This search looks for the strain along [010] under uniaxial stress that brings the density of Al6Sb2As3P (Pmm2) to 3.83 g/cm³ within 0.01 g/cm³, using VASP 6.6.1 with LDA. Only the following settings are available for runs: -2.4, -1.2, 0, +1.2 and +2.4 %.

We start at 0 % and get 3.81 g/cm³.

The current result is too low. It is known that stretching a crystal usually lowers its density, so the search continues with −2.4 %. This gives 3.85 g/cm³.

The last two results, joined by a straight line, point to about −1.2 %. Running at the nearest available setting, −1.2 %, gives 3.83 g/cm³.

The result falls within the tolerance, which completes the search.